Finding the thickness of a film with (100) faces that gives Sc4AlN5 (I4/m) the wanted minimum direct gap

The task is to find the thickness of a film with (100) faces at which the minimum direct gap of Sc4AlN5 (I4/m) reaches 1.415 eV, within 0.040 eV. We answer this with PBEsol calculations in VASP. The available settings are 3.5, 6.9, 10.4 and 13.9 Å. Nothing in between can be computed.

The first setting is 10.4 Å, which gives 0.714 eV. That is too low. One run does not tell us which way to go, so we make a second run at 6.9 Å, which gives 1.167 eV.

Still short of the target, though moving the right way. At 3.5 Å, further along, the result is 1.440 eV. That is close enough to 1.415 eV, and the search ends after three runs.